# The lattice parameter c of Ba3Ti2SnO9 (Cmmm) as a function of pressure

To pin down the pressure at which Ba3Ti2SnO9 (Cmmm) had a lattice parameter c of 4.032 Å, within 0.003 Å, a series of r2SCAN runs was made in VASP. Only a fixed set of settings was available for the simulations: 0, 2.5, 5 and 10 GPa.

At 5 GPa, the starting point, the result was 4.016 Å. With the current value too low, the search drew on a basic fact: pressure usually shortens the lattice parameters. Following it, the next run was made at 0 GPa and gave 4.053 Å.

Fitting a straight line to the last two runs gave an estimate of about 2.8 GPa. The closest available setting was 2.5 GPa, and it yielded 4.034 Å. The value was within the tolerance of the target, which ended the search after three runs.